For Mg4CuO5 (I4/mmm), we want the biaxial strain in the (001) plane that gives a volume per atom of 9.468 Å³ within 0.020 Å³. Calculations with PET-OMat-S in UPET settle this. Keep in mind that runs can be done only at -2, -1, 0, +1 and +2 %.

We start at 0 % and obtain 9.633 Å³.

The value so far is too high. Since stretching a crystal usually gives it more volume, the next run uses −2 %, which gives 9.455 Å³.

This meets the target of 9.468 Å³ within the tolerance, so no further runs are needed. In total the search took two runs.